**Screening crystals of space group P4/mmm that contain palladium for a required elastic constant C44**

This search covers 10 crystals of space group P4/mmm that contain palladium. The goal is an elastic constant C44 of 130.0 GPa within 4.0 GPa, and candidates are calculated one after another using MACE-MPA-0 in MACE 0.3.16.

Previous calculations provide the formation energy for every candidate:

```
candidate   formation energy (eV/atom)
CoNi6Pd                          0.017
TiCo2PdSi8                      -0.344
MnNi6Pd5                         0.014
FeCoNi5Pd                       -0.012
Y3Zn2Pd                         -0.550
Fe3Pd4Pt                        -0.094
MnFeNi5Pd                       -0.088
FeNi2Pd                         -0.051
MgGa6Pd                         -0.209
TiCdPd2                         -0.524
```

Among crystals of space group P4/mmm that contain palladium, a higher formation energy has mostly gone with a higher elastic constant C44 in earlier results, and this guides which candidate to try next.

The first candidate is MnFeNi5Pd, and its elastic constant C44 comes out at 123.3 GPa. The result falls short, so we pick FeNi2Pd, with a higher formation energy of -0.051 eV/atom. Its result is 123.5 GPa. Too low. We move to a crystal with a higher formation energy, namely FeCoNi5Pd (-0.012 eV/atom), which gives 131.2 GPa. This crystal falls within the tolerance of the target, so the search ends with it.